### The density of states near the Fermi level of crystals that contain platinum and the selection of a candidate

Among 13 crystals that contain platinum, one was sought whose density of states near the Fermi level came to 1.26 states/eV per atom, to within 0.04 states/eV per atom. The candidates were calculated one by one with PBEsol, using FLEUR. The crystal structures had been relaxed beforehand with r2SCAN. Already known for all candidates was the mean atomic mass, as shown in the following table.

| candidate | mean atomic mass (u) |
|---|---|
| NiPdPt2Si4 (Pm) | 83 |
| PtSiGe (half-Heusler) | 99 |
| PtS (wurtzite) | 114 |
| Al2CuPt3 (P4/mmm) | 117 |
| PdPtSbI (P3m1) | 138 |
| Cu2Pt3 (P-3m1) | 142 |
| PtIr7 (Fmm2) | 193 |
| MnFePt6 (P4/mmm) | 160 |
| AgPt (P4/nmm) | 151 |
| Cu2Pt (I4/mmm) | 107 |
| Cu3AgPt2 (P3m1) | 115 |
| MnFe2CoPt2 (P4/mmm) | 103 |
| Ta2Al3Pt (R-3m) | 106 |

In choosing among the candidates, use was made of earlier results for crystals that contain platinum: those with a higher mean atomic mass had mostly shown a higher density of states near the Fermi level.

A first calculation, for Al2CuPt3, gave a density of states near the Fermi level of 0.30 states/eV per atom. The value lay below the target. The next candidate therefore had a higher mean atomic mass: MnFePt6, with 160 u, which gave 0.81 states/eV per atom. As the value was below the target, PtIr7 was calculated next, having a higher mean atomic mass, 193 u. It gave 1.26 states/eV per atom. This crystal matched the target, and the search was complete after three runs.